We searched for the share of P replaced by As that brought the lattice parameter c of ZnSiP2 (I-42d) to 10.44 Å, within 0.02 Å, using PBEsol calculations performed with VASP. The grid of settings comprised 0, 25, 50, 75 and 100 % only.

A first calculation was made at 100 % and gave 10.93 Å.

The starting run was made at the end of the available range, and its value was too high. Only settings on one side were left, and 50 % was tried next. It gave 10.70 Å.

The change was in the right direction but insufficient. Continuing to 0 % gave 10.45 Å.

This lay close enough to the target of 10.44 Å, and the search stopped after three runs.